Searching among crystals of space group R-3m for a given Debye temperature

The question is which of 9 crystals of space group R-3m reaches a Debye temperature of 757.87 K, within 20.00 K. We answer it by calculating one candidate after the other with PBEsol in GPAW 26.7.0.

For every candidate the mean atomic mass is known beforehand, and we list it below.

| candidate | mean atomic mass (u) |
|---|---|
| YAlN2 | 35.98 |
| BaCdC2O6 | 36.98 |
| Ba2AsCl | 96.26 |
| ScTi2B6 | 22.84 |
| BaTiF6 | 37.40 |
| CdPbSe2 | 119.39 |
| SrCaO2 | 39.92 |
| Ni3Pb2O2 | 88.93 |
| ZrHfO4 | 55.62 |

We let earlier results for crystals of space group R-3m guide the choice. In those, a higher mean atomic mass mostly came with a lower Debye temperature.

The search opens with Ba2AsCl. Its Debye temperature is 192.18 K. Too low, then, and so the next candidate should have a lower mean atomic mass. We take SrCaO2 (39.92 u) and find 520.17 K. We fall short of the target, so the next candidate is ScTi2B6, with a lower mean atomic mass of 22.84 u. Its result is 1209.14 K. The last two results, joined by a straight line, reach the target at a mean atomic mass of roughly 34.03 u. YAlN2, with 35.98 u, is the nearest candidate left, and its result is 658.01 K. After four runs, the search ends without a match. Taken together, the results so far and the rule that guided the search place the wanted crystal at a mean atomic mass between 22.84 u and 35.98 u, yet none of the untried candidates falls in that range. The closest result was that of YAlN2, at 658.01 K.